At what pressure does the band gap of Rb2Te (P6_3/mmc) reach 1.79 eV, to within 0.02 eV? We answer this with calculations using LDA in VASP 6.6.1. Calculations are possible at 0, 1.5, 3, 4.5 and 6 GPa, but not at any setting in between.

A first run at 0 GPa yields 1.43 eV. At the extreme setting the value is too low. With no setting further out to try, the search has to continue on the opposite side, and 3 GPa is the next candidate. Its result is 1.74 eV. We are getting closer but have not yet reached the target. A run further on, at 6 GPa, gives 1.93 eV. With the target bracketed by the runs at 3 GPa and 6 GPa, the next choice is 4.5 GPa. This gives 1.85 eV. Between 3 GPa and 4.5 GPa the result passes through 1.79 eV, but neither setting gives a value within the tolerance. The nearer one is 3 GPa, with 1.74 eV. On a straight line between the two results, the target would sit at approximately 3.7 GPa.